### Searching crystals that contain potassium for a target entropy at 298 K

Among 10 crystals that contain potassium, which one comes to an entropy at 298 K of 26 J/(K·mol of atoms), within 1 J/(K·mol of atoms)? To find out, PBEsol calculations are run in Quantum ESPRESSO 7.5, one crystal at a time. The volume per atom of each candidate is known from earlier calculations:

<table>
<tr><th>candidate</th><th>volume per atom (Å³)</th></tr>
<tr><td>K2Se (antifluorite)</td><td>36.4</td></tr>
<tr><td>K2Te (antifluorite)</td><td>43.7</td></tr>
<tr><td>KScO2 (R-3m)</td><td>13.4</td></tr>
<tr><td>K2HCl (P4/mmm)</td><td>27.4</td></tr>
<tr><td>KHgAs (P6_3/mmc)</td><td>29.3</td></tr>
<tr><td>Rb3KBr4 (Pm-3m)</td><td>38.8</td></tr>
<tr><td>K3P (P6_3/mmc)</td><td>33.7</td></tr>
<tr><td>K2S (antifluorite)</td><td>32.5</td></tr>
<tr><td>KNbS2 (P6_3/mmc)</td><td>19.5</td></tr>
<tr><td>KTlO2 (R-3m)</td><td>15.5</td></tr>
</table>

Earlier results for crystals that contain potassium show that those with a larger volume per atom mostly have a higher entropy at 298 K. This guides the choice of the next candidate. We start with K2Te. Its entropy at 298 K comes out as 48 J/(K·mol of atoms). Too high, so a smaller volume per atom is wanted next. KNbS2, with 19.5 Å³, gives 26 J/(K·mol of atoms). This crystal is the one that was looked for, so the search stops here.